This search looks for the thickness of a film with (10-10) faces that gives AlP (wurtzite) a minimum direct gap of 1.955 eV, allowing 0.006 eV. All runs are done in the unnamed plane-wave code with PBE. Only the settings 6.7, 10.1, 13.5 and 16.8 Å are accessible to the calculations.

A first calculation at 16.8 Å gives 1.940 eV.

Because the starting setting lies at the edge of the range and its result is too low, the remaining settings all lie on one side. Of these, 10.1 Å is run next and yields 1.956 eV. The value is within the tolerance. The search ends.